**Matching a target minimum direct gap within crystals of space group Pm**

Target: a minimum direct gap of 3.18 eV, within 0.08 eV. Candidates: 12 crystals of space group Pm. Each is calculated in turn with LDA in CP2K.

Input data: the mean nearest-neighbour distance of each candidate, from earlier calculations.

| candidate | mean nearest-neighbour distance (Å) |
|---|---|
| SiGe5N8 | 1.786 |
| AlInAsP | 2.427 |
| Ga3InN4 | 1.954 |
| Sc2GaInN4 | 2.016 |
| AlGa5N6 | 1.915 |
| AlGa5Sb6 | 2.623 |
| AlGa5P6 | 2.340 |
| Ga4Te2SeS | 2.443 |
| Bi3SbTe3Se3 | 2.904 |
| AlGa5As6 | 2.433 |
| Zn5HgSe6 | 2.432 |
| Al3GaSb2AsP | 2.449 |

Among crystals of space group Pm, a larger mean nearest-neighbour distance mostly goes with a smaller minimum direct gap. Earlier results show this. The search uses it as a guide.

Run 1: AlInAsP. Result: 0.93 eV. The result falls short. The search moves to a smaller mean nearest-neighbour distance. The candidate is SiGe5N8, at 1.786 Å. The result is 3.14 eV. The tolerance is met. This crystal is the result of the search.